# Selection by density among crystals that contain magnesium

Among 15 crystals that contain magnesium, the one with a density of 2.78 g/cm³, within 0.10 g/cm³, is sought. Candidates are calculated one after another with PBEsol, using VASP 6.6.1.

The candidates and their known mean atomic mass are listed below.

| candidate | mean atomic mass (u) |
|---|---|
| MgTiS3 (cubic perovskite) | 33.67 |
| Mg2BiAs2 (Immm) | 81.49 |
| KMgF3 (cubic perovskite) | 24.08 |
| MgGeSb2 (P-4m2) | 85.11 |
| MgPbO2 (I-42d) | 65.88 |
| KMgI3 (P1) | 88.82 |
| MgTe (rock salt) | 75.95 |
| Mg2H2O3 (P-3m1) | 14.09 |
| MgF2 (P4_2/mnm) | 20.77 |
| MgPb2Se3 (P3m1) | 112.60 |
| CaMg (CsCl type) | 32.19 |
| MgI2 (CdI2 type) | 92.70 |
| Mg2BeS3 (C2) | 25.63 |
| MgO2 (R-3m) | 18.77 |
| Mg7ZnS8 (P1) | 30.75 |

Previous results for crystals that contain magnesium show mean atomic mass and density rising together in most cases, those with a higher mean atomic mass having a higher density. This was used to direct the search. For the first candidate, Mg2BiAs2, the density comes out as 6.04 g/cm³. The value exceeds the target. The next candidate therefore has a lower mean atomic mass: MgO2, at 18.77 u, which gives 3.13 g/cm³. To lower the result, a candidate with a lower mean atomic mass is selected: Mg2H2O3 (14.09 u), giving 2.79 g/cm³. Its value lies within the tolerance, and it is thus the crystal sought.